Question: which biaxial strain in the (0001) plane gives GaN (wurtzite) a band gap of 2.99 eV, to within 0.03 eV? Runs with GPAW at the HSE06@PBE level settle it. All crystal structures had been relaxed with PBEsol before these calculations. No setting other than 0, +1, +2 and +3 % can be run.

A first calculation at 0 % yields 3.21 eV. With the first run at an extreme setting and its value too high, the search can only continue to one side. +2 % gives 2.92 eV. As the target falls between the results for 0 % and +2 %, the run at +1 % is next, with 3.08 eV. Neither +1 % nor +2 %, which are neighbours among the available settings, gives a result within tolerance, although 2.99 eV lies between the two. The nearest result is 2.92 eV, from +2 %. Interpolating linearly gives about +1.6 %.